The density of NaAsF6 (R-3) is to reach 3.09 g/cm³, within 0.01 g/cm³, by choice of the biaxial strain in the (0001) plane. Runs use PET-OMAD-S in UPET. Runs are possible only at the following settings: -3.6, -2.4, -1.2 and 0 %.

The search starts at -1.2 %, with a result of 2.99 g/cm³.

The current value is too low. It is known that stretching a crystal usually lowers its density. The next setting is therefore -3.6 %, giving 3.09 g/cm³.

The result is within the tolerance, and the search stops.